For AlInO3 (cubic perovskite), the volume per atom depends on the pressure. The aim is a volume per atom of 10.195 Å³, within 0.030 Å³. We calculate it with MACE-MPA-0 in MACE 0.3.16. Only the settings 0, 3, 6 and 9 GPa can be computed. Values between them are not available.

The first run, at 0 GPa, gives 10.415 Å³.

So far the result is too high. It is known that pressure lowers the volume per atom. The search therefore moves to 3 GPa. The value there is 10.204 Å³. The target of 10.195 Å³ is thus met. The search required two runs.